This workflow looks for the pressure that brings the lattice parameter a of CoBiO3 (P4mm) to 3.6698 Å, with a tolerance of 0.0010 Å. The calculations use PBEsol in VASP. Calculations are possible at 0, 3, 6, 9 and 12 GPa. Settings in between these values are not covered.

The first run, at 0 GPa, gives 3.6804 Å.

So far the value is too high. It is known that pressure usually shortens the lattice parameters, and this points to 6 GPa as the next setting. The run there returns 3.6702 Å.

The search is complete after two runs, because this value is within the tolerance.